# Finding the biaxial strain in the (001) plane that gives Si3GeO8 (Immm) a chosen density

Here the density of Si3GeO8 (Immm) should come out at 4.546 g/cm³, within 0.010 g/cm³. The unknown is the biaxial strain in the (001) plane. We search for it with PBE runs in SIESTA 5.4.2. Runs are only possible at -1.5, -0.75, 0, +0.75 and +1.5 %.

A first calculation at 0 % gives 4.607 g/cm³. So far the value is too high. Since stretching a crystal usually lowers its density, the search moves to +1.5 %. The result is 4.489 g/cm³.

A straight line through the last two runs reaches the target at about +0.78 %. The nearest setting available is +0.75 %. It gives 4.547 g/cm³. This meets the target of 4.546 g/cm³. We stop here.

Here are all the runs from this section, listed in the order they were made.

```
strain (%)  density (g/cm³)
0                     4.607
1.5                   4.489
0.75                  4.547
```